The task is to find, among 9 crystals of three elements, a crystal whose effective electron mass is 3.660 mₑ, allowing a deviation of 0.020 mₑ. We calculate the candidates one after another with WC in PySCF 2.15.1. All structures had been relaxed beforehand, using PBE. We start from earlier calculations, which provide the minimum direct gap of each candidate. The following table summarizes them.

```
candidate	structure	minimum direct gap (eV)
TiSiO4	F-43m	4.1
CsSbSe2	P2/c	1.4
CsKBr2	R-3m	4.1
CsSnBr3	cubic perovskite	0.6
Al2AsP	R3m	2.0
PbZrO3	cubic perovskite	2.3
SiSnC2	P6_3mc	2.4
HfPbO3	cubic perovskite	2.3
BaCd2P2	P-3m1	0.5
```

To choose among the candidates, we can draw on earlier results for crystals of three elements. In these, crystals with a larger minimum direct gap mostly have a larger effective electron mass.

To begin with, we calculate SiSnC2 and find an effective electron mass of 0.302 mₑ. Because this is too low, the next run is for TiSiO4, a crystal with a larger minimum direct gap (4.1 eV). It yields 3.657 mₑ. This completes the search: TiSiO4 reaches 3.657 mₑ, which meets the target. It took two runs in all.